Task: find the biaxial strain in the (0001) plane at which MgS (wurtzite) has a strain normal to the plane of -1.51 % ± 0.20 %, using PET-OMat-S in UPET. No setting other than -1.6, -0.8, +0.8 and +1.6 % can be run.

At -1.6 %, the first result is 1.64 %. The current result is too high. Because a crystal that is stretched in a plane usually gets thinner across it, the step goes to -0.8 %. It gives 0.87 %. A straight line through the last two results points to roughly +1.67 %. We take +1.6 %, the nearest setting available, and get -1.62 %. That meets the target -1.51 % within the tolerance. Search complete after three runs.